To find, among 9 crystals of the CsCl type that contain palladium, the one with a density of states near the Fermi level of 0.688 states/eV per atom, within 0.030 states/eV per atom, I calculated the candidates one by one using PBE in CP2K.

Each candidate's volume per atom was already available from earlier calculations, and the table below lists them.

```
candidate  volume per atom (Å³)
AlPd                     14.665
MgPd                     16.558
TiPd                     16.056
ZrPd                     18.860
InPd                     18.262
ScPd                     18.185
MnPd                     15.345
HfPd                     18.446
LiPd                     13.460
```

For crystals of the CsCl type that contain palladium, earlier results show the volume per atom and density of states near the Fermi level mostly rise together: where the volume per atom is larger, the density of states near the Fermi level is mostly higher as well. That guided the choice.

I started with MgPd, whose density of states near the Fermi level came out at 0.442 states/eV per atom.

To bring the value up, the next candidate needed a larger volume per atom, so I took ScPd (18.185 Å³), which gave 0.685 states/eV per atom.

That matches 0.688 states/eV per atom, so this crystal is the one the search was after.